The target is an electron affinity of 5.243 eV for Sb2S3 (single layer). A deviation of up to 0.009 eV is acceptable. We change the strain along a shortest lattice vector under uniaxial stress and calculate with PBE in GPAW. Keep in mind that only a few settings are available. They are -1.6, -0.8, 0, +0.8 and +1.6 %.

We begin at 0 %. The first run gives 5.200 eV.
The value falls short of the target. To learn which way to go, we need another point. At +1.6 % we obtain 5.295 eV.
Let us use a straight line through the last two results. It suggests about +0.72 %. The closest setting we can run is +0.8 %. The result there is 5.246 eV.
This is within the tolerance. So the search stops here.